Here is the question. At which share of Au replaced by Co does the density of states near the Fermi level of Au (fcc) reach 0.275 states/eV per atom, within 0.020 states/eV per atom? We answer it with PBEsol calculations in VASP. Nothing between the listed points is computed. The available settings are 0, 3.7, 6.25 and 12.5 %.

The search begins at 12.5 %, which gives 0.722 states/eV per atom. With the extreme setting yielding an excessive value in the first run, the remaining candidates all lie on a single side. The subsequent calculation at 3.7 % returns 0.394 states/eV per atom.

The last two runs define a straight line. That line reaches the target around 0.5 %. So we go to 0 %, which gives 0.284 states/eV per atom. This is close enough. The run at 0 % gives 0.284 states/eV per atom. The search needed three runs.